**The strain along [0001] under uniaxial stress at which GaInSeS (P-6m2) reaches the wanted density**

You wanted to know what strain along [0001] under uniaxial stress brings the density of GaInSeS (P-6m2) to 4.83 g/cm³, give or take 0.01 g/cm³. I ran SevenNet-0+D3(BJ) calculations in SevenNet to find out. The calculations can only be run at -3, -2, -1 and 0 %.

Starting at 0 %, I obtained 4.76 g/cm³. Because stretching a crystal usually lowers its density, a value that is too low tells you which side of the range to search. I therefore went to −1 % and got 4.80 g/cm³.

Going by a straight line through the two most recent runs, the target should lie near −1.8 %. I used the nearest available setting, −2 %, which gave 4.83 g/cm³. That falls within the tolerance, so no further runs were needed.